Tuning the density of states near the Fermi level of VAlO3 (R-3) through the thickness of a film with (0001) faces

For VAlO3 (R-3), we look for the thickness of a film with (0001) faces that brings the density of states near the Fermi level to 0.656 states/eV per atom, allowing a tolerance of 0.010 states/eV per atom. Each run is a PBEsol calculation in Quantum ESPRESSO. Keep in mind that runs are possible at 4.5, 9.1, 13.6 and 18.2 Å and at no other settings.

At 9.1 Å, the first calculation yields 0.752 states/eV per atom. Since the result is too high and one run does not show which way to move, a second run follows at 13.6 Å. It yields 0.685 states/eV per atom. The direction was right, but the target is not yet reached. Going on to 18.2 Å, we obtain 0.651 states/eV per atom. This is within the tolerance, so the search ends here.